One at a time, 11 crystals of 5 elements are calculated with PBEsol in SIESTA until one gives a mean nearest-neighbour distance of 2.4513 Å within 0.0400 Å. The table below lists the known mean atomic mass of every candidate.

| candidate | structure | mean atomic mass (u) |
|---|---|---|
| CaMg2CdI2N2 | Cmm2 | 60 |
| ZnCdSiGeO6 | R3 | 37 |
| CdSn2PbTe3Se | Pmmm | 127 |
| Ba2Zr4SnPbO12 | Amm2 | 58 |
| HfSi2GeSn2N8 | Pm | 47 |
| YAl2Ga4InN8 | Cm | 41 |
| RbSrLaWO6 | F-43m | 59 |
| BaSrZrRuO6 | Pmmm | 51 |
| CsRbInAgF6 | F-43m | 56 |
| AlCdCuHgSe4 | I-4 | 90 |
| Cd3Pb9Te6SeS5 | Cm | 134 |

The choice of candidates relies on a trend from earlier results for crystals of 5 elements: a higher mean atomic mass mostly goes with a larger mean nearest-neighbour distance.

We begin with BaSrZrRuO6, obtaining 2.1648 Å. Since the value is too low, CaMg2CdI2N2 is tried next, having a higher mean atomic mass of 60 u. It yields 2.3139 Å. Next is AlCdCuHgSe4, whose mean atomic mass of 90 u is higher. Its result is 2.4598 Å. The result matches the target of 2.4513 Å, so this crystal is the one sought.